# Target maximum zone-centre phonon frequency without LO shift of Mg2SiO4 (P-3m1): scan over strain along [0001] under uniaxial stress

We searched for the strain along [0001] under uniaxial stress that brought the maximum zone-centre phonon frequency without LO shift of Mg2SiO4 (P-3m1) to 922.00 cm⁻¹, within 3.00 cm⁻¹, using MACE-MPA-0 calculations in MACE. Only the settings -1, 0, +1 and +2 % were accessible to the calculations.

We started at 0 %, which gave 915.74 cm⁻¹. The value was below the target. Since a single run gave no direction, we tried −1 % next, which gave 929.63 cm⁻¹. No setting met the requirement. The neighbouring settings −1 % and 0 % gave results on either side of 922.00 cm⁻¹, and both were outside the tolerance. 0 % came closest, at 915.74 cm⁻¹, and linear interpolation placed the target at roughly −0.5 %.